### Finding a wanted minimum direct gap within crystals that contain nitrogen

This search looked for a minimum direct gap of 7.1 eV, within 0.1 eV, among 13 crystals that contain nitrogen. The minimum direct gap was computed candidate by candidate with r2SCAN0 in the unnamed code. The crystal structures had been relaxed with PBEsol before these calculations.

For all candidates, the mean atomic mass was known beforehand:

```
candidate,mean atomic mass (u)
Si3Ge2PbN8 (Pm),39.2
ZrSi3Ge2N8 (Pm),30.9
Sr6GeSN2 (P4/mmm),65.8
Ga3In2N5 (R3m),50.9
GaInN2 (Cm),53.1
GaInN2 (R-3m),53.1
Sc3InN4 (Pmmm),38.2
InAlN2 (Cm),42.5
Si3N4 (P6_3/m),20.0
Y2ScInN4 (C2/m),49.2
Sc3AlN4 (Pmmm),27.2
HfSi3Ge2N8 (Pm),37.1
ScInN2 (Cm),46.9
```

For crystals that contain nitrogen, earlier results indicated that the minimum direct gap was mostly smaller when the mean atomic mass was higher. Candidates were picked on that basis. First, ScInN2 was calculated. Its minimum direct gap came out as 3.5 eV. Too low. A lower mean atomic mass was sought, and Si3N4, at 20.0 u, gave 7.2 eV. The match was found here, after two runs.